To find which of 11 crystals of space group I-4 has a transverse speed of sound of 2.340 km/s within 0.100 km/s, calculations with PET-OMAD-S in UPET 0.3.1 were carried out candidate by candidate.

Values of the mean nearest-neighbour distance, obtained in earlier calculations, are available for all candidates and are listed below.

| candidate | mean nearest-neighbour distance (Å) |
|---|---|
| AlGaCdS4 | 2.3037 |
| Al2CdTe4 | 2.6599 |
| ZrHfGe2O8 | 1.8377 |
| BNO4 | 1.3921 |
| Li2AlInSe4 | 2.4547 |
| NaSrLiGeS4 | 2.4156 |
| Tl2CdTe4 | 2.8413 |
| Cd2SiGeAs4 | 2.4437 |
| Si9Sn | 2.3739 |
| GaInB2N4 | 1.7125 |
| ZnHgSiS4 | 2.2299 |

In the search, use was made of the tendency, seen in earlier results for crystals of space group I-4, of a larger mean nearest-neighbour distance to go mostly with a lower transverse speed of sound.

First, Al2CdTe4 was calculated, yielding a transverse speed of sound of 1.875 km/s.

This result is too low, so a candidate with a smaller mean nearest-neighbour distance was taken next: Li2AlInSe4, with a mean nearest-neighbour distance of 2.4547 Å. It gave 1.922 km/s.

As the value fell short of the target, AlGaCdS4, whose mean nearest-neighbour distance is smaller at 2.3037 Å, was calculated next and gave 2.533 km/s.

By a linear estimate from the two latest results, the target corresponds to a mean nearest-neighbour distance of about 2.3514 Å. The closest remaining candidate, Si9Sn at 2.3739 Å, yielded 3.891 km/s.

The result for Si9Sn moved away from the target, contrary to the rule of thumb, so the mean nearest-neighbour distance does not alone determine the outcome. The search was continued. A crystal with a larger mean nearest-neighbour distance was needed after this high value, and Cd2SiGeAs4, at 2.4437 Å, was calculated, giving 2.320 km/s.

The result matches the target of 2.340 km/s, and the search among the crystals was ended.